Tuning the density of Mo4SiGe7 (Pm) through the biaxial strain in the (001) plane

Which biaxial strain in the (001) plane brings the density of Mo4SiGe7 (Pm) to 7.84 g/cm³, give or take 0.01 g/cm³? The answer comes from rev-vdW-DF2 calculations in CP2K. Results are available for -0.5, 0, +0.5 and +1 %, and nowhere in between.

At 0 %, the starting run gives 7.93 g/cm³. It is known that stretching a crystal usually lowers its density. With the current value too high, the next setting is +1 %, and it gives 7.82 g/cm³. Between 0 % and +1 % the value passes the target. A run at +0.5 %, in that range, gives 7.88 g/cm³. No setting meets the tolerance. The target of 7.84 g/cm³ lies between the results for +0.5 % and +1 %, which are neighbouring settings, but neither is close enough. The closer one is +1 %, with 7.82 g/cm³. A straight line between the two results reaches the target at about +0.83 %.